# Searching among crystals that contain selenium for a chosen effective hole mass

Here the search runs over 11 crystals that contain selenium: the aim is an effective hole mass of 0.566 mₑ, within 0.040 mₑ, and each candidate is calculated on its own with PBE in VASP.

The table that follows sets out the band gap for each candidate, taken from earlier calculations.

```
candidate	structure	band gap (eV)
CaCdSeS	Pmm2	1.7
BeCd3SeS3	P3m1	1.0
In2HgSe4	I-4	0.6
GePb4Te2Se3	Cm	0.5
Sr2Zr2Se5O	Amm2	0.4
Zn3GeTeSe2S	Pm	0.7
LuTa2BiSe8	Cm	0.5
Cd7SeS6	R3m	0.7
Mg6ZnSe7	R-3m	1.0
Na3YMgSe4	P-43m	2.1
Sc2Sn2Te4Se	Cm	0.6
```

Earlier results for crystals that contain selenium show that those with a larger band gap mostly have a larger effective hole mass as well, which helps to guide the choice.

The first candidate is Mg6ZnSe7, with an effective hole mass of 0.670 mₑ. Since the value is above the target, a crystal with a smaller band gap comes next. Zn3GeTeSe2S, whose band gap is 0.7 eV, yields 0.543 mₑ. That settles it: this is the crystal that meets the target of 0.566 mₑ.